# LiF (rock salt): minimum direct gap against strain along [001] under uniaxial stress

Aim: find the strain along [001] under uniaxial stress at which LiF (rock salt) has a minimum direct gap of 9.160 eV (tolerance 0.010 eV). Method: PBE, run in Elk. The crystal structures used here come from relaxations done with PBEsol. Only 0, +1, +2 and +3 % can be run, and nothing else is available.

First run at 0 %: 9.230 eV.

An end setting was used first and its value is too high. Only one side is left to search, and +2 % comes next, with 9.100 eV.

The last two runs, joined by a straight line, meet the target at roughly +1.1 %. Using +1 %, the nearest available, gives 9.165 eV.

That meets the target of 9.160 eV within tolerance. No further runs needed.